Calculations with PBE0@PBE in GPAW are used to track down the biaxial strain in the (001) plane at which the minimum direct gap of AlIn3P4 (P-43m) comes to 2.54 eV, allowing a margin of 0.02 eV. The geometry of each crystal came from an earlier relaxation with r2SCAN, a method other than the one used for the values here. Runs are available at -2.4, -1.2, 0, +1.2 and +2.4 % and at no other settings.

A first calculation at +2.4 % yields 2.24 eV. Since the opening run was already at an extreme setting and fell short, the search could only move in one direction from there. It turned next to 0 %, which yields 2.54 eV. This result is close enough to the target of 2.54 eV, and the search stops.